# Te (P3_121): adjusting biaxial strain in the plane normal to [001] to reach a required width of the top valence band

The task is to find the biaxial strain in the plane normal to [001] at which Te (P3_121) has a width of the top valence band of 1.91 eV, to within 0.01 eV. Calculations with r2SCAN, run in the unnamed code, are used for this. Runs can be carried out at -2.35, 0, +1.64, +3.38 and +3.71 %, and at no other setting.

We begin at 0 %, which yields 2.26 eV. The target is lower than this. A second run, at +3.38 %, is needed to see in which direction to proceed, and it gives 1.91 eV. Since this value is within the tolerance, no further run is needed. In total, the search took two runs.